# Finding the pressure at which Fe2PBr (R-3m) reaches a given lattice parameter a

We wish to determine the pressure for which Fe2PBr (R-3m) has a lattice parameter a of 3.3913 Å, allowing a tolerance of 0.0030 Å. Each trial is a calculation with PBEsol, carried out in VASP 6.6.1. Calculations are available only at the following settings: 0, 3, 6 and 9 GPa.

Starting at 0 GPa, we obtain 3.4111 Å. Because pressure usually shortens the lattice parameters, a result that is too high tells us on which side of the current setting to look. The next run uses 3 GPa and yields 3.3895 Å. This agrees with the target within the tolerance, and the search concludes. For reference, interpolation between the runs gives about 2.75 GPa as the setting for exactly 3.3913 Å.